# A worked example: the volume per atom of InAs (zinc blende) as a function of the share of In replaced by Al

The task: find the share of In replaced by Al at which InAs (zinc blende) has a volume per atom of 24.86 Å³, give or take 0.30 Å³. Calculations with PBE, run in ABINIT, will answer it. Before you choose, check which settings are available. The calculations exist only for 0, 25, 50, 75 and 100 %.

At 100 %, the first run comes out at 23.50 Å³. With the first run at the end of the range and its value too low, the settings on one side are all that is left. The run with 50 % gives 26.35 Å³. Next, we draw a straight line through the last two points. It meets the target near 76 %, so we run at 75 %, the closest setting, and get 24.87 Å³. With 24.87 Å³ at 75 %, we have reached the target. The search took three runs.